**The biaxial strain in the (0001) plane at which SrAlGeH (P3m1) reaches the target minimum direct gap**

The task is to determine the biaxial strain in the (0001) plane that brings the minimum direct gap of SrAlGeH (P3m1) to 1.101 eV ± 0.010 eV, by calculations with PBE in GPAW. Only the settings -1, 0, +1 and +2 % can be computed.

The first run, at −1 %, gives 1.357 eV. A value too high at the extreme setting leaves settings on one side only. Of these, +1 % comes next. Its result is 1.181 eV. The last two runs, joined by a straight line, meet the target near +1.9 %. Of the available settings, +2 % is closest. It gives 1.094 eV. This is within the tolerance, and the search ends.

All runs are collected in the following table, in chronological order.

```
strain (%)  minimum direct gap (eV)
−1                            1.357
1                             1.181
2                             1.094
```